Target: maximum zone-centre phonon frequency without LO shift = 256.7 cm⁻¹ ± 5.0 cm⁻¹. Candidates: 12 crystals that contain selenium. Method: MACE-MPA-0 in MACE 0.3.16, one candidate per run. For every candidate the mean atomic mass is available in advance:

| candidate | mean atomic mass (u) |
|---|---|
| ZrTiGe2Se8 (Immm) | 76.34 |
| Mg2BeSeS2 (P3m1) | 33.45 |
| CdPb2Se3 (P-3m1) | 127.29 |
| Zn3SeS2 (I-4m2) | 56.54 |
| CoPd3Te2Se2 (P3m1) | 98.92 |
| Cd2Sn2TeSeS2 (Pmm2) | 91.62 |
| Mg2SeS (P4/mmm) | 39.91 |
| TiNbTe2Se2 (Pm) | 92.32 |
| LiTaSe3 (R3c) | 84.96 |
| MgZn2CdSe4 (Cm) | 72.92 |
| Mg2ZnCdSe4 (Cm) | 67.79 |
| AlGa2InSe6 (Cm) | 75.51 |

Rule from earlier results, limited to crystals that contain selenium: a higher mean atomic mass mostly goes with a lower maximum zone-centre phonon frequency without LO shift. This rule guides the choice.

1. The first candidate is Mg2ZnCdSe4, with a maximum zone-centre phonon frequency without LO shift of 273.3 cm⁻¹.
2. The value is above the target, which calls for a higher mean atomic mass. AlGa2InSe6, at 75.51 u, gives 260.9 cm⁻¹.

This crystal is the one sought, and the search ends after two runs.